Out of 10 crystals that contain gallium, we wanted the one whose minimum direct gap is 0.7 eV, give or take 0.1 eV. Each candidate was calculated in turn with PW91, using VASP. From earlier calculations, the formation energy of each candidate is already known:

```
candidate           formation energy (eV/atom)
AlGa2P2N (Imm2)                         -0.454
Ga2InAsP2 (P3m1)                        -0.321
MgGa2O4 (spinel)                        -2.214
Sc2GaInO6 (R3)                          -2.653
Li3GaPbTe4 (P-43m)                      -0.531
Sc2AlGaO6 (P-6m2)                       -3.069
Cs2Ga2SO3 (R-3m)                        -1.569
YAlGa2N4 (Pm)                           -0.886
ScAlGa2N4 (Pm)                          -0.991
SrLi3GaTe4 (P-43m)                      -0.756
```

A helpful pattern from earlier work on crystals that contain gallium is that those with a higher formation energy mostly have a smaller minimum direct gap. We can use that to decide which candidate to try.

The search begins with AlGa2P2N. Its minimum direct gap is 0.4 eV.

Too low, so the next choice is a crystal whose formation energy is lower. That is Li3GaPbTe4, at -0.531 eV/atom, and it comes out at 0.7 eV.

That is close enough to 0.7 eV, so the search stops with this crystal.